### The search for a specified volume per atom among crystals of three elements

Using HSE06 in the unnamed plane-wave code, we calculate the volume per atom of one candidate after another from 14 crystals of three elements until one comes within 0.8 Å³ of 10.1 Å³. The mean atomic mass of each candidate is known already. The values are these:

```
candidate         mean atomic mass (u)
AlCuPd2 (Pmmm)                      76
CrMoP2 (P-3m1)                      52
Zr5C2N3 (P-6m2)                     52
Ca4As2O (I4/mmm)                    47
Zn2HgS3 (P1)                        71
Lu2BiP (P4/nmm)                    147
NiCu3O4 (Fmmm)                      39
LuSbO4 (I4_1/a)                     60
HgPb3Se4 (P-43m)                   142
Zn4S3O (P6_3mc)                     47
V3Ir4W (Imm2)                      138
Ti5C2N3 (P-6m2)                     31
CoPtH6 (R-3)                        33
MgCd3Se4 (P-43m)                    85
```

Within crystals of three elements, earlier calculations suggest that a higher mean atomic mass usually comes with a larger volume per atom. That tendency guides which candidate is tried next.

The first candidate is V3Ir4W, whose volume per atom comes out as 13.8 Å³.

Since the value exceeds the target, the next candidate should have a lower mean atomic mass. This is MgCd3Se4, at 85 u, which yields 28.3 Å³.

Here the rule of thumb fails, as MgCd3Se4 is further from the target. Since mean atomic mass is not all that counts, we proceed with the search. As the result lies above the target, the next choice is Ti5C2N3, with a lower mean atomic mass of 31 u. It gives 10.0 Å³.

This crystal meets the requirement, and the search is complete.